### Finding the biaxial strain in the (100) plane that gives CaZrCu2S4 (Pc) a set density

At which biaxial strain in the (100) plane does the density of CaZrCu2S4 (Pc) come to 4.611 g/cm³, within 0.008 g/cm³? We find out with PBEsol in VASP. Only a fixed set of settings is available: 0, +1.2, +2.4 and +3.6 %.

Run one uses 0 % and yields 4.671 g/cm³. Here stretching a crystal usually lowers its density. Our result is too high, so +1.2 % is the sensible next step. It yields 4.613 g/cm³. This lies within the tolerance of the target, so the search ends.